At which biaxial strain in the (001) plane does the volume per atom of TiW (CsCl type) reach 15.555 Å³, give or take 0.009 Å³? Calculations with PBEsol in VASP can answer that. Runs are possible at -1, -0.5, 0, +0.5 and +1 %, and at no other settings.

The search opens at −1 %, with a result of 15.396 Å³. With the current value too low, we can use a simple physical fact. Stretching a crystal usually gives it more volume. Following this, the search moves to 0 % and obtains 15.482 Å³.

The last two runs, joined by a straight line, reach the target at roughly +0.85 %. So the next run is at +1 %, the nearest setting available, giving 15.582 Å³. The linear estimate from the last two runs is about +0.73 %. The nearest setting to that is +0.5 %, and the run there gives 15.538 Å³. Neither +0.5 % nor +1 % works. These neighbouring settings give results on either side of the target of 15.555 Å³, but both fall outside the tolerance. The best we can do is +0.5 %, which gives 15.538 Å³, while a straight line between the two results crosses the target at about +0.69 %.